**The formation energy as a selection criterion for crystals that contain niobium**

This experiment searches 11 crystals that contain niobium for a formation energy of -0.93 eV/atom, allowing 0.10 eV/atom either way. Each candidate is calculated separately with PBEsol, using the unnamed code.

For each candidate, the table lists the mean nearest-neighbour distance obtained in earlier calculations.

```
candidate,mean nearest-neighbour distance (Å)
Nb2V2Si4As3P (I4mm),2.5284
Li2TaNbN2Cl2 (P3m1),2.2264
Hf2TiNbC4 (C2/m),2.2229
HfNbMoC (P-6m2),2.3612
Sr3Ta2NbO9 (P-3m1),2.1631
TaNbMo4 (Cmmm),2.7289
NbVRu2O8 (Immm),1.9342
ZrNbSi2 (Immm),2.6349
RbLiTaNbO6 (R3m),1.9973
NbVIr2O8 (Immm),1.9602
NbNiWMo (F-43m),2.6801
```

For crystals that contain niobium, earlier results suggest that the mean nearest-neighbour distance and the formation energy mostly rise together. Candidates with a larger mean nearest-neighbour distance are therefore expected to have a higher formation energy.

We start with Sr3Ta2NbO9. Its formation energy comes out as -2.95 eV/atom. Because the last result falls short of the target, TaNbMo4 is taken next for its larger mean nearest-neighbour distance of 2.7289 Å. Its result is -0.14 eV/atom. Joining the last two results by a straight line gives a mean nearest-neighbour distance of roughly 2.5698 Å for the target. The nearest candidate left is Nb2V2Si4As3P (2.5284 Å), and it gives -0.61 eV/atom. From the last two points, a straight line suggests a mean nearest-neighbour distance of about 2.3919 Å. Among those left, HfNbMoC is closest at 2.3612 Å. Its result is -0.22 eV/atom. With HfNbMoC the value moved away from the target, contrary to the rule of thumb. The mean nearest-neighbour distance evidently does not decide everything, and the search goes on. Because the last result exceeds the target, Hf2TiNbC4 is taken next for its smaller mean nearest-neighbour distance of 2.2229 Å. Its result is -0.90 eV/atom. This value satisfies the tolerance, and the search among the crystals stops with this one.